At which biaxial strain in the (010) plane does the strain normal to the plane of ZrTi2VN4 (P2/m) reach −0.68 %, within 0.10 %? We answer this with PET-OMat-S calculations in UPET. The choice is limited to -2, -1, +1 and +2 %, the only settings at which runs can be made.

The first run, at −2 %, gives 1.57 %. Because a crystal that is stretched in a plane usually gets thinner across it, a value that is too high points to −1 %. That run gives 0.78 %. A straight line through the last two runs reaches the target at about +0.8 %. The nearest available setting is +1 %, which gives −0.73 %. The result is within the tolerance, so no more runs are needed. The search took three runs.

The runs described above appear below in the same order as they were made.

| strain (%) | normal strain (%) |
|---|---|
| −2 | 1.57 |
| −1 | 0.78 |
| 1 | −0.73 |